I searched for the biaxial strain in the (001) plane that gives Mg3ZnO4 (Pm-3m) a volume per atom of 9.525 Å³, accepting a deviation of 0.020 Å³. All runs used rigid-ion Morse with LAMMPS 22 Jul 2025. It should be said that the calculations are restricted to -1, 0, +1 and +2 %.

At 0 %, the calculation gives 9.409 Å³. Because stretching a crystal usually gives it more volume, and the current value is too low, the appropriate next step is +2 %. The run there gives 9.657 Å³. Linearly, the target would be reached at about +0.9 %. The nearest setting available is +1 %, and it yields 9.531 Å³. The target is met at +1 %, where the calculation gives 9.531 Å³. In total, three runs were made.